### Finding the biaxial strain in its plane at which WMoSe2S2 (single layer) reaches a given minimum direct gap

At what biaxial strain in its plane does the minimum direct gap of WMoSe2S2 (single layer) reach 1.94 eV, to within 0.01 eV? We answer this with calculations using HSE06@PBE in GPAW. The crystal structures used here had been relaxed beforehand with another method, PBEsol. Only the settings 0, +0.75, +1.5 and +2.25 % are open to calculation, so the search proceeds over this list alone.

A first calculation at +0.75 % yields 2.06 eV. This is too high, and a single run does not tell us which way to go, so we make a second run at +2.25 %. It gives 1.94 eV. That is close enough to 1.94 eV to meet the tolerance, and the search is therefore finished.